## Target mean nearest-neighbour distance of Li (bcc) via control of pressure

Objective: find the pressure at which the mean nearest-neighbour distance of Li (bcc) reaches 2.93 Å within 0.01 Å. Each run is an r2SCAN calculation in GPAW 26.7.0. Runs are available only at the following settings: 0, 1, 2 and 3 GPa.

The initial calculation at 0 GPa yields 3.02 Å.

The current result is too high. It is known that pressure usually brings the atoms closer together. Accordingly, 1 GPa is chosen next. Result: 2.95 Å.

Direction correct, step insufficient. Next run at 2 GPa: 2.90 Å.

Between 1 GPa and 2 GPa, two neighbouring settings, the computed value passes through the target of 2.93 Å. Neither run lies within the tolerance, however. The nearest value, 2.95 Å, belongs to 1 GPa. A linear fit through both results reaches the target at about 1.4 GPa.

Each run described above appears below, ordered by time of execution.

| pressure (GPa) | mean nearest-neighbour distance (Å) |
|---|---|
| 0 | 3.02 |
| 1 | 2.95 |
| 2 | 2.90 |